### Reaching a target minimum direct gap in MoO3 (P2_1/m) by adjusting the strain along [100] under uniaxial stress

At what strain along [100] under uniaxial stress does the minimum direct gap of MoO3 (P2_1/m) come to 2.86 eV, within 0.05 eV? Calculations with PBEsol in SIESTA 5.4.2 answer this. The structures used here come from an earlier relaxation with r2SCAN+rVV10. The available settings are limited to -3, -1.5, 0, +1.5 and +3 %.

Starting at 0 %, the result is 2.70 eV. Since the value is too low and one run shows no direction, we add a run at +1.5 %. It comes out at 2.88 eV. The result falls within the tolerance, so the search is finished after two runs. An interpolation between the runs puts exactly 2.86 eV at about +1.33 %.